Goal: the strain along [010] under uniaxial stress that brings the volume per atom of Ti3MoCN (Imm2) to 13.08 Å³, within 0.02 Å³. Each run is a calculation with r2SCAN in VASP. The calculations can be set up at -3, -1.5, 0, +1.5 and +3 %, and at no other settings.

The run at 0 % comes out at 12.86 Å³.

So far the result is too low. It is known that stretching a crystal usually gives it more volume. That points to +1.5 % as the next setting, and it gives 12.97 Å³.

From the last two runs, a linear estimate gives +3.0 %. The closest setting available is +3 %, and it gives 13.08 Å³.

With this result inside the tolerance, the search is complete after three runs.

The runs described so far are listed below in the order in which they were done.

| strain (%) | volume per atom (Å³) |
|---|---|
| 0 | 12.86 |
| 1.5 | 12.97 |
| 3 | 13.08 |